At which thickness of a film with (100) faces does the minimum direct gap of Al2O3 (C2/m) come to 4.255 eV, within 0.010 eV? This is found out here by a series of calculations with PBEsol, carried out in GPAW. It should be kept in mind that runs are possible at 5.7, 11.5, 17.2 and 22.9 Å and at no other settings.

The search is started at 22.9 Å, where 4.508 eV is obtained. The first run was made at an end of the range, and the value obtained was too high. Only the settings on one side therefore remain, so 11.5 Å is tried next. It gives 4.448 eV. Moving in the same direction as before, the next run is made at 5.7 Å. This is done because the last step went the right way but not far enough. It gives 4.259 eV. The result is close enough to the target, 4.255 eV, and no further runs are needed. In total, three runs were made.